**Screening crystals that contain aluminium for a target band gap**

Goal: among 10 crystals that contain aluminium, find one with a band gap of 1.52 eV within 0.09 eV. Each candidate is calculated in turn with PBE using VASP. From earlier calculations, each candidate has a known mean nearest-neighbour distance:

```
candidate           mean nearest-neighbour distance (Å)
Al7InAs3P5 (Cm)                                    2.41
LuAlIn2O6 (P4/mmm)                                 2.07
YSc2AlN4 (Cm)                                      2.15
Cs3AlF6 (Fm-3m)                                    2.25
AlIn (rock salt)                                   2.90
YAl8Cu4 (I4/mmm)                                   2.64
Al4Ga4P7N (Cm)                                     2.27
LuAlGaInO6 (Cm)                                    1.94
Al9Ir2 (P2_1/c)                                    2.54
Al4P3N (R3m)                                       2.20
```

For crystals that contain aluminium, a larger mean nearest-neighbour distance has mostly gone with a smaller band gap in earlier results. The choice is guided by that.

For Cs3AlF6, the first candidate, the band gap is 6.26 eV.

With the value too high, AlIn is tried next for its larger mean nearest-neighbour distance of 2.90 Å. Result: 0.00 eV.

From the last two results, a straight line points to a mean nearest-neighbour distance near 2.74 Å. Running YAl8Cu4, at 2.64 Å, gives 0.00 eV.

With the value too low, Al7InAs3P5 is tried next for its smaller mean nearest-neighbour distance of 2.41 Å. Result: 1.48 eV.

This is the crystal that was looked for. It meets 1.52 eV, and the search needed four runs.